A target minimum direct gap among crystals of space group Pmc2_1

This brief searches 8 crystals of space group Pmc2_1 for a minimum direct gap of 2.622 eV within 0.070 eV. Candidates are calculated one by one with rVV10 in the unnamed code. The mean nearest-neighbour distance of each candidate, from earlier calculations, is listed below.

```
candidate  mean nearest-neighbour distance (Å)
Ge2TeSe                                   2.67
Ge2SeS                                    2.51
H4CSN2                                    1.15
GeSnSe2                                   2.66
AlInP2                                    2.43
H4SeCN2                                   1.17
GeSnS2                                    2.52
WMoO6                                     1.79
```

For crystals of space group Pmc2_1, earlier data link a larger mean nearest-neighbour distance to a smaller minimum direct gap in most cases, and this steers the selection.

1. A first calculation, for GeSnS2, gives 1.347 eV.
2. Below target. Next is WMoO6, whose mean nearest-neighbour distance is smaller, at 1.79 Å. It returns 2.375 eV.
3. That is too low. The next candidate has a smaller mean nearest-neighbour distance: H4SeCN2 (1.17 Å), which gives 2.635 eV.

This crystal is the one sought, and the search ends.